Problem: for CaSnO3 (R-3), which pressure brings the band gap to 3.583 eV within 0.020 eV? Each trial is a PBE calculation in GPAW. The structures had been relaxed beforehand with a different method, PBEsol. We may compute the crystal at 0, 3, 6, 9 and 12 GPa and at no other setting.

We begin at 3 GPa and obtain 3.283 eV. The value is below the target, but one point gives no direction. A second run at 9 GPa gives 3.485 eV.

The last two runs, joined by a straight line, meet the target at about 11.9 GPa. At 12 GPa, the nearest setting, the result is 3.573 eV. This is within the tolerance, and the search stops here, after three runs.